Among 10 crystals that contain arsenic, the crystal with a mean nearest-neighbour distance of 2.5550 Å, within 0.0300 Å, was searched for by calculating candidates individually with r2SCAN+D3(BJ) in VASP.

The candidates and their known mean atomic masses are listed in the table below.

| candidate | mean atomic mass (u) |
|---|---|
| Bi3As5 (R3m) | 125.19 |
| As4Te3S3 (C2/m) | 77.87 |
| AlB3AsN3 (Pmm2) | 22.04 |
| As2O3 (Fdd2) | 39.57 |
| Cu2AsCl (P3m1) | 59.37 |
| Ga2CdAs2 (Cmmm) | 80.34 |
| AlSbAs2 (Pmn2_1) | 74.65 |
| As4TeSeS4 (Imm2) | 63.45 |
| AsI3 (P6_3) | 113.91 |
| WAsBr (P6_3mc) | 112.89 |

Earlier data for crystals that contain arsenic suggest that the mean atomic mass and the mean nearest-neighbour distance vary together: where the mean atomic mass is higher, the mean nearest-neighbour distance is mostly larger as well. The choice of candidates followed this pattern. For the first candidate, Ga2CdAs2, the calculation gave 2.6192 Å. The result lies above the target. The next candidate, AlSbAs2, has a lower mean atomic mass (74.65 u) and gave 2.4927 Å. Since the value was too low, As4Te3S3 was calculated next, its mean atomic mass of 77.87 u being higher. The result was 2.5683 Å. As the value lies within the tolerance, this is the crystal sought, found after three runs.